Search log for Li (bcc): which pressure gives a product of resistivity and mean free path of 8.67 ×10⁻¹⁶ Ω m², with a tolerance of 0.03 ×10⁻¹⁶ Ω m²? Each point is a PBE calculation in SIESTA. Available settings for the runs: 0, 0.5, 1 and 2 GPa, and no others.

Run 1, at 0.5 GPa, comes out at 9.15 ×10⁻¹⁶ Ω m². That is too high, and one run does not show which way to move, so a second run goes at 1 GPa. It gives 8.98 ×10⁻¹⁶ Ω m².

A straight line through the last two runs reaches the target near 1.91 GPa. The nearest available setting is 2 GPa, which gives 8.67 ×10⁻¹⁶ Ω m². That is within tolerance, so the search stops here.

The table below collects every run so far, in order of execution.

| pressure (GPa) | resistivity × mean free path (×10⁻¹⁶ Ω m²) |
|---|---|
| 0.5 | 9.15 |
| 1 | 8.98 |
| 2 | 8.67 |